The search described below seeks the biaxial strain in the (001) plane at which GeC (zinc blende) has a mean nearest-neighbour distance of 1.9895 Å, within 0.0020 Å, with every run done with PBEsol in VASP. Runs are available at 0, +1, +2 and +3 % and at no other settings, which means the setting in question can only be one of these.

The initial run is made at 0 % and gives 1.9762 Å. It is known that stretching a crystal usually moves its atoms apart. With the current value too low, this pointed the search toward +1 %, and the run there gave 1.9848 Å. A linear estimate from the last two results places the target near +1.5 %. The closest setting available is +2 %, where the value is 1.9935 Å. Although 1.9895 Å falls between the results of the adjacent settings +1 % and +2 %, neither lies within the tolerance, so the search ends without a match. The best available setting is +2 %, giving 1.9935 Å, and interpolating linearly between the two results gives about +1.5 %.